## Which of the elemental crystals has the wanted net spin moment per atom

The goal is to find, among 8 elemental crystals, a crystal whose net spin moment per atom is 0.678 μB to within 0.050 μB. The net spin moment per atom was computed with optB88-vdW in VASP, candidate by candidate. Here is the density of states near the Fermi level for each candidate, taken from earlier calculations:

\begin{tabular}{lrr}
\hline
candidate & structure & DOS within 0.2 eV of the Fermi level (states/eV per atom) \\
\hline
Fe & bcc & 0.996 \\
Ti & bcc & 2.240 \\
Ni & fcc & 1.687 \\
Mn & bcc & 2.085 \\
Co & I4/mmm & 1.323 \\
Ni & I4/mmm & 1.421 \\
Co & fcc & 1.195 \\
Co & hcp & 0.900 \\
\hline
\end{tabular}

For elemental crystals, earlier results suggest that those with a higher density of states near the Fermi level mostly have a smaller net spin moment per atom. That helps narrow down which candidate to try.

The first calculation is for Ti. It gives 0.000 μB.

That's below the target. Next is Mn, whose density of states near the Fermi level is lower at 2.085 states/eV per atom, and it gives 0.687 μB.

This crystal fits 0.678 μB, which means the search is over after two runs.